**How to find the share of Ga replaced by Al that gives Ga2TeSeS (Cc) a wanted reflectance at 589 nm**

Our question is simple to state: what share of Ga replaced by Al brings the reflectance at 589 nm of Ga2TeSeS (Cc) to 28.0 %, to within 0.3 %? Calculations with PBEsol in VASP will tell us. Runs are available at 0, 25, 50, 75 and 100 % and at no other settings.

The first run, at 100 %, gives 24.6 %. The value from the first run, made at the end of the range, is too low. The remaining settings all lie on one side, so 50 % comes next. It yields 28.0 %. This result is close enough to the target, so the search stops after two runs.